## Searching among crystals of space group Cm for a crystal with a chosen effective hole mass

Which of 15 crystals of space group Cm has an effective hole mass of 1.227 mₑ, to within 0.100 mₑ? The effective hole mass is calculated for one candidate after another with mBJ in VASP. As input, the calculations used structures previously relaxed with r2SCAN. Earlier calculations already provide band gap for all candidates, summarised in this table.

```
candidate      band gap (eV)
Cd4TeSe3                 1.6
Al3GaIn2Sb5As            0.9
Zn5Te4Se                 2.3
LaSc3Bi2O9               3.2
MgZnTe2                  2.8
LaSc5Al2O12              5.0
MgZnS2                   4.4
MgZnCdO3                 2.5
MgZn3Cd2O6               2.2
K2Na2H4Se3S              4.5
MgZn7O8                  2.9
HfSi2SnO8                4.5
Al12SbAs2P9              1.6
Zn3CdHg2Se3S3            1.3
AlGa6InN8                2.6
```

The choice of candidates draws on earlier results for crystals of space group Cm, in which those with a larger band gap mostly show a larger effective hole mass. A first calculation on LaSc3Bi2O9 yields 1.570 mₑ. Since the result is too high, AlGa6InN8 is chosen next for its smaller band gap of 2.6 eV, and it gives 0.794 mₑ. Joining the last two results by a straight line gives a band gap of about 2.9 eV. MgZn7O8, with 2.9 eV, is nearest among those left and yields 1.169 mₑ. The search is complete after three runs, since this crystal meets the target.